The goal is the share of Ca replaced by Sr that brings the band gap of CaGaGeH (P3m1) to 0.40 eV, with a tolerance of 0.01 eV. The runs use PBEsol in the unnamed code. For this question, the workflow performs runs at 0, 33.3, 66.7 and 100 % and at no intermediate setting.

Starting at 66.7 %, the calculation gives 0.37 eV. Too low, and with only one run the right direction is unclear, so we probe 100 %, which returns 0.40 eV. The target of 0.40 eV is met within the tolerance, so no further run is needed.